Matching a wanted density of states near the Fermi level within a set of crystals that contain hafnium

Using FLEUR MaX-R8.1 with WC, we calculate the density of states near the Fermi level of 11 crystals that contain hafnium one at a time, until one reaches 0.667 states/eV per atom within 0.020 states/eV per atom. Before these calculations, the structures were relaxed with a different method, PBEsol.

Each candidate comes with a known mean atomic mass, listed here.

\begin{tabular}{lr}
\hline
candidate & mean atomic mass (u) \\
\hline
Hf2Al (I4/mcm) & 128 \\
HfN (wurtzite) & 96 \\
Hf4AlGa3 (Pmmm) & 119 \\
HfFe2PbO6 (R32) & 59 \\
HfTiGe2 (Amm2) & 93 \\
HfTaCN (P3m1) & 96 \\
Zr2HfTiN4 (Pmm2) & 58 \\
Sr2HfRuO6 (I4/m) & 55 \\
Zr2HfN3 (P-3m1) & 67 \\
HfWC2 (P-6m2) & 97 \\
HfMoN2 (P-3m1) & 76 \\
\hline
\end{tabular}

To choose among the candidates, we use a trend seen in earlier results for crystals that contain hafnium: those with a higher mean atomic mass mostly show a higher density of states near the Fermi level.

1. The first candidate is Sr2HfRuO6, and its density of states near the Fermi level comes out as 0.265 states/eV per atom.
2. The result is below the target. We therefore choose a candidate with a higher mean atomic mass, namely HfN at 96 u, and obtain 0.673 states/eV per atom.

That matches the target of 0.667 states/eV per atom, so this is the crystal we wanted, and the search is complete after two runs.